## Thickness of a film with (001) faces needed for a given minimum direct gap in SrS (rock salt)

For SrS (rock salt), the aim is to locate the thickness of a film with (001) faces at which the minimum direct gap equals 2.443 eV within 0.005 eV. The runs below were done with PBEsol in GPAW. For this question the available runs cover 9, 12, 14.9 and 17.9 Å only.

Starting at 14.9 Å, the calculation gives 2.350 eV.

The value lies below the target. With only one point it is unclear in which direction to move, so the next run is at 9 Å. It gives 2.440 eV.

The value is close enough to the target of 2.443 eV, which ends the search after two runs.